**Searching crystals that contain vanadium for a target density**

Candidates from a set of 10 crystals that contain vanadium are calculated one at a time with PBEsol in VASP, until one shows a density of 3.67 g/cm³ within 0.20 g/cm³.

The table collects the mean atomic mass of the candidates, which we know before starting.

```
candidate   structure  mean atomic mass (u)
Zr2TiVSi8          P2                 42.16
VW2              Fmmm                139.54
Ti2V2PdSi3       Pmmm                 48.54
Hf2Ti2VN5        I4mm                 57.37
KVSO             Pmm2                 34.52
V3CN2            Amm2                 32.14
V3B3N8            P-6                 21.24
V2SiN          P4/mmm                 35.99
TaVO4          P2_1/c                 49.31
CaV4O8           R-3m                 28.60
```

In earlier results for crystals that contain vanadium, the density is mostly higher where the mean atomic mass is higher. This guides which candidate we examine next.

1. We start with V3CN2, whose density comes out at 5.78 g/cm³.
2. Being above the target, this points to a crystal with a lower mean atomic mass, and V3B3N8, at 21.24 u, yields 3.68 g/cm³.

This crystal therefore matches the target of 3.67 g/cm³, and the search stops after two runs.